**Search over share of Mg replaced by Ba for a target bulk modulus of MgO (rock salt)**

The question addressed is at which share of Mg replaced by Ba the bulk modulus of MgO (rock salt) reaches 91 GPa, within 2 GPa. This is answered by LDA calculations in Quantum ESPRESSO. Only the settings 0, 25, 75 and 100 % are available for the runs.

A first run was made at 100 %, giving 86 GPa.

Since the first run, at an extreme setting, gave a value that was too low, the settings on one side only are left. The next run is made with 75 %, giving 92 GPa.

This agrees with the target of 91 GPa within the tolerance. The search is therefore completed, after two runs.